**Crystals that contain fluorine: search by band gap**

This section searches 14 crystals that contain fluorine for a band gap of 10.324 eV within 0.300 eV, calculating one candidate after another with r2SCAN in Quantum ESPRESSO 7.5. Crystal structures were relaxed beforehand with PBEsol. Values of mean atomic mass, already known for all candidates, are as follows.

```
candidate,structure,mean atomic mass (u)
Cs4IClF2,P4/m,91
Na2MgF4,I4/mmm,21
Cu2PF,P-4m2,44
CsKH2F4,I422,31
LaOF,R-3m,58
ScF3,ReO3 type,25
MgCdF4,P4/mmm,35
Na2LiF3,Immm,18
CsRbMnHgF6,P4/nmm,59
KMgF3,cubic perovskite,24
CsRbZrF6,P3m1,47
Ag5Cl4F,I4/mmm,70
SrCa2F6,I4/mmm,31
LiF,rock salt,13
```

The choice is guided by earlier results for crystals that contain fluorine, in which a higher mean atomic mass was mostly accompanied by a smaller band gap.

The first candidate is ScF3, with a band gap of 7.239 eV. Too low. Next: LiF, with a lower mean atomic mass (13 u). Result: 10.283 eV. The tolerance is met, and this crystal is the one looked for. The search took two runs.